The question was at which pressure the lattice parameter c of ScVSbP (P6_3mc) comes to 12.554 Å, within 0.030 Å. I answered it by calculations with PET-MAD-S 1.6 in UPET. Runs are possible only at the following settings: 0, 5, 10, 15 and 20 GPa.

At 10 GPa, the first calculation gave 12.670 Å. With the result too high, I relied on the fact that pressure usually shortens the lattice parameters. That points towards 20 GPa, which gave 12.463 Å.

On a straight line through the two latest runs, the target falls at about 15.6 GPa. The run at 15 GPa, the closest available, gave 12.559 Å. As this is within the tolerance, no further runs were needed. The search took three runs in total.